Among 11 crystals of three elements, which one has a volume per atom equal to 21.32 Å³, to within 0.40 Å³? We answer this by calculating the volume per atom of candidates in turn, using PET-OMAD-S in UPET.

The mean atomic mass of each candidate is already known and is given in the table below.

```json
[
  {"candidate": "Zr3NbC4 (R-3m)", "mean atomic mass (u)": 51.83},
  {"candidate": "Al2CuPt (P-6m2)", "mean atomic mass (u)": 78.15},
  {"candidate": "Sc2ZnGa (P4/mmm)", "mean atomic mass (u)": 56.25},
  {"candidate": "Si4GeSn3 (Pm)", "mean atomic mass (u)": 67.64},
  {"candidate": "La2MgNi2 (P4/mbm)", "mean atomic mass (u)": 83.90},
  {"candidate": "NiCuRu (Fmm2)", "mean atomic mass (u)": 74.44},
  {"candidate": "Y4Cu3Ir (Im-3m)", "mean atomic mass (u)": 92.31},
  {"candidate": "YCo2B2 (I4/mmm)", "mean atomic mass (u)": 45.68},
  {"candidate": "GaAlN2 (P4/mmm)", "mean atomic mass (u)": 31.18},
  {"candidate": "In2AsN (P3m1)", "mean atomic mass (u)": 79.64},
  {"candidate": "Na2HCl (P4/mmm)", "mean atomic mass (u)": 20.61}
]
```

Previous results for crystals of three elements suggest that a higher mean atomic mass generally accompanies a larger volume per atom. The choice of candidate is guided by this.

Take Na2HCl first. Its calculated volume per atom is 19.44 Å³. Since the value is too low, we choose GaAlN2, with a higher mean atomic mass of 31.18 u, and obtain 8.88 Å³. This result for GaAlN2 runs against the rule of thumb, showing that other things besides the mean atomic mass matter. The search continues. To bring the value up, we move to La2MgNi2, whose mean atomic mass of 83.90 u is higher. Its result is 21.61 Å³. The search is complete: La2MgNi2 gives 21.61 Å³, found after three runs.